Strain along [001] under uniaxial stress as a control parameter for the maximum zone-centre phonon frequency without LO shift of Ba2ZrSnO6 (P4/mmm)

Calculations at the PBEsol level with VASP were used to find the strain along [001] under uniaxial stress for which the maximum zone-centre phonon frequency without LO shift of Ba2ZrSnO6 (P4/mmm) equals 668 cm⁻¹ to within 7 cm⁻¹. The available settings are restricted to -1.5, 0, +1.5 and +3 %.

A value of 713 cm⁻¹ resulted from the initial run at 0 %.

As the result exceeded the target and one run does not indicate the direction, a second calculation was performed at +3 %, yielding 625 cm⁻¹.

The target is reached at about +1.5 % according to a straight line through the last two results. At +1.5 %, the closest available setting, 667 cm⁻¹ was found.

The deviation from the target of 668 cm⁻¹ is smaller than the tolerance, and the search was stopped at this point.

The table below gives all of the preceding runs, arranged in the order of their execution.

```
strain (%)  max. phonon at Γ, no LO shift (cm⁻¹)
0                                            713
3                                            625
1.5                                          667
```